This section determines, by calculation with PBEsol in Quantum ESPRESSO, the biaxial strain in the (0001) plane that gives CaGaSiH (P3m1) a bulk modulus of 59.89 GPa to within 1.00 GPa. At settings other than -3, -1.5, 0, +1.5 and +3 %, no runs could be done.

The first run, at +1.5 %, gives 53.49 GPa. The result falls short of the target, and one run alone does not show which way the setting should change. A second run at -1.5 % gives 65.85 GPa. By a linear estimate based on the last two runs, the target lies at about -0.1 %. The next run is therefore at 0 %, with the result 59.59 GPa. The deviation from the target is now within the tolerance, and the search is concluded.